At which share of Ge replaced by C does Si7Ge8Sn (F-43m) reach a volume per atom of 10.83 Å³, within 0.40 Å³? Runs with LDA in the unnamed plane-wave code answer this. The available settings are 0, 12.5, 62.5, 87.5 and 100 %, and no others can be run.

Starting at 62.5 %: 14.01 Å³.

Too high, and the direction is not yet known. Second run at 12.5 %: 19.95 Å³.

Straight-line estimate: 89 %. Next run at 87.5 %, the nearest available, returns 11.86 Å³.

Drawing a line through the last two results gives about 97 %. At 100 % the result is 10.76 Å³.

This result is close enough to 10.83 Å³, and the search ends.